## Progress on matching a set shear modulus among crystals of space group Pmm2

Using r2SCAN in GPAW, we searched among 11 crystals of space group Pmm2 for one whose shear modulus is 62 GPa, allowing a deviation of 2 GPa, and calculated the candidates one by one.

The table below lists the mean nearest-neighbour distance of the candidates, taken from calculations carried out earlier.

```
candidate    mean nearest-neighbour distance (Å)
AlGaSbAs                                  2.5290
SiGe                                      2.3892
Zn2Hg2SeS3                                2.4185
ZnHgSeS                                   2.4380
ZnCdHg2SeS3                               2.4658
ZnHgTeSe                                  2.5825
Cd2Hg2SeS3                                2.5656
ZnCdTeSe                                  2.5766
ZnCdSeS                                   2.4312
Si11Ge                                    2.3614
AlGaSbP                                   2.4708
```

For crystals of space group Pmm2, previous results indicate that the shear modulus tends to be lower where the mean nearest-neighbour distance is larger, and the choice of the next candidate followed this trend. We began with Si11Ge and obtained a shear modulus of 67 GPa. With the value above the target, we moved to Zn2Hg2SeS3, whose mean nearest-neighbour distance of 2.4185 Å is larger, and found 22 GPa. Following a straight line through the previous two results, we looked for a mean nearest-neighbour distance near 2.3677 Å. The best match left was SiGe, with 2.3892 Å, and it gave 62 GPa. That matches the target of 62 GPa, and the search was complete.